**On the effective electron mass of crystals of three elements and the search for a target value**

Among 11 crystals of three elements, we seek one with an effective electron mass of 0.999 mₑ within 0.030 mₑ. The effective electron mass is calculated for one candidate at a time with LDA in GPAW. The crystal structures were relaxed beforehand with PBEsol. The band gap of each candidate, known from earlier calculations, is listed below.

| candidate | structure | band gap (eV) |
|---|---|---|
| Na2SnO3 | Cmcm | 1.913 |
| GeSn3O8 | P2/m | 0.835 |
| SrZnF4 | P4/mmm | 3.815 |
| Si4SnC5 | P3m1 | 0.810 |
| AlGaO3 | Pmn2_1 | 2.466 |
| HfGeO4 | P2_1/c | 2.526 |
| ScTaO4 | P2_1 | 3.068 |
| Hf3SnO8 | I-42m | 3.603 |
| HfSiO4 | P2 | 4.564 |
| Al2PbO4 | Ama2 | 3.857 |
| MgZn4Se5 | R3m | 1.236 |

As earlier results for crystals of three elements show, candidates whose band gap is larger usually have an effective electron mass that is larger as well. The search is steered by this trend.

We begin with HfGeO4, for which the effective electron mass comes out as 0.428 mₑ. With the result too low, Al2PbO4 is selected for its larger band gap (3.857 eV). Its calculated value is 0.983 mₑ. Its result meets the target of 0.999 mₑ, so this is the crystal that was looked for.